Calculations with r2SCAN in VASP are used to find a suitable share of Al replaced by Zn for Al2Cu (CdI2 type). The target is a lattice parameter a of 2.814 Å. The tolerance is 0.003 Å. The available settings are limited to 0, 5.56, 12.5 and 25 %.

At 5.56 %, the first run gives 2.821 Å.
The target is lower than this result. A second point is needed to find the direction. At 12.5 %, the value is 2.804 Å.
The search ends without a match. The settings 5.56 % and 12.5 % are adjacent, and their results bracket the target of 2.814 Å. Neither is close enough. The nearest result is 2.821 Å, from 5.56 %. Interpolating linearly between them gives about 8.4 %.